# Searching crystals of space group P3m1 for a wanted shear modulus

We search 11 crystals of space group P3m1 for a shear modulus of 36.5 GPa. The tolerance is 3.0 GPa. Candidates are calculated one at a time with MACE-MPA-0 in MACE.

The mean nearest-neighbour distance of every candidate is known from earlier calculations. Here they are.

\begin{tabular}{lr}
\hline
candidate & mean nearest-neighbour distance (Å) \\
\hline
Sc2AlGaP4 & 2.440 \\
Ti3V3Al2C4 & 2.185 \\
NiPdPt & 2.619 \\
In2Co3Cu3Ag3Pd & 2.591 \\
In3SbP2 & 2.617 \\
ZrNbSnO6 & 2.156 \\
MgHgS2 & 2.506 \\
VMnAsP & 2.361 \\
HfWCN & 2.198 \\
Al2GaSbP2 & 2.422 \\
Si5Sn & 2.407 \\
\hline
\end{tabular}

Earlier results on crystals of space group P3m1 help here. Where the mean nearest-neighbour distance is larger, the shear modulus is mostly lower. The next candidate is chosen on this basis.

First candidate: In2Co3Cu3Ag3Pd, with a shear modulus of 28.1 GPa. Below the target, so we move to a smaller mean nearest-neighbour distance. MgHgS2 (2.506 Å) yields 14.7 GPa. The rule of thumb does not hold for MgHgS2. Its result moved away from the target. Clearly, the mean nearest-neighbour distance is not the only factor. We are below the target. We pick a crystal with a smaller mean nearest-neighbour distance. That is Si5Sn, with 2.407 Å, and it gives 35.6 GPa. This is the crystal we wanted. No further candidates are needed.